## The thickness of a hydrogen-capped film with (0001) faces required for a target ionisation energy of Si (P6_3/mmc)

The task is to find the thickness of a hydrogen-capped film with (0001) faces at which Si (P6_3/mmc) has an ionisation energy of 4.63 eV, within 0.01 eV, using PBE in CP2K. Calculations are available only at the following settings: 9.5, 12.7, 15.9 and 19.1 Å.

The first run, at 15.9 Å, gives 4.51 eV. Since the value is too low and its trend unknown, a second run is made at 19.1 Å. It yields 4.48 eV. Going the other way, the run at 12.7 Å gives 4.56 eV. The change was in the right direction but too small. Going on to 9.5 Å gives 4.63 eV. The value falls inside the tolerance around the target, 4.63 eV, and the search ends.